Among 11 crystals that contain gallium, find one with a band gap of 2.3 eV (tolerance 0.1 eV). Calculations: PBE+D3 in CP2K, one candidate per run. Relaxation was done separately, with PBEsol.

Known mean atomic mass of each candidate:

```
candidate          mean atomic mass (u)
GaIn2N3 (P3m1)                     56.9
LiGa3Tl3Bi (P4mm)                 129.8
La4Al3GaO12 (R-3)                  44.9
Ga2O3 (C2/m)                       37.5
BaLiGaP2 (I-4m2)                   55.2
AlGaS3 (Cm)                        38.6
Ga4InSb3As2 (R3m)                  90.9
AlGa2N3 (P3m1)                     34.7
Ga8As7P (P3m1)                     69.6
Ga2InP3 (C222)                     57.9
AlGa7As8 (P-4m2)                   69.7
```

Earlier results for crystals that contain gallium show that a higher mean atomic mass mostly goes with a smaller band gap, which guides the choice here.

Ga4InSb3As2 goes first and gives a band gap of 0.0 eV. Too low. A lower mean atomic mass should help, so the next candidate is AlGaS3, with a mean atomic mass of 38.6 u. It gives 1.3 eV. Fell short. Next, AlGa2N3, whose mean atomic mass is lower at 34.7 u, gives 2.3 eV. So this one matches 2.3 eV, and the search ends here.